## Finding the pressure that gives Ca2ZrSnO6 (Fm-3m) a target mean nearest-neighbour distance

At what pressure does Ca2ZrSnO6 (Fm-3m) reach a mean nearest-neighbour distance of 2.15 Å, to within 0.01 Å? To find out, we run rigid-ion Morse calculations in LAMMPS at several settings. You can choose from 0, 5, 10, 15 and 20 GPa. Other settings cannot be run.

The first run, at 0 GPa, gives 2.19 Å. The current result is too high. It is known that pressure usually brings the atoms closer together, so the search continues with 5 GPa. This gives 2.17 Å. Going by a straight line through the two latest results, the target should be at roughly 10.0 GPa. So we take 10 GPa, the nearest available, and obtain 2.15 Å. This meets the target within the tolerance. The search took three runs in total.